### Search over share of W replaced by Mo for a chosen lattice parameter c of NbW3Se5S3 (Pm)

Runs with PBE+D3(BJ) in VASP 6.6.1 are used to find the share of W replaced by Mo at which NbW3Se5S3 (Pm) reaches a lattice parameter c of 12.4666 Å. A deviation of up to 0.0040 Å is accepted. Calculations are available only at 0, 33.3, 66.7 and 100 %.

The starting point is 100 %. There the value is 12.3979 Å.

The first run used an extreme setting. Its value was too low. Only settings on one side remain. The next run uses 66.7 %. It gives 12.4240 Å.

A straight line through the last two runs reaches the target at about 12 %. The nearest available setting is 0 %. It gives 12.4686 Å.

This value is close enough to the target. The search is complete.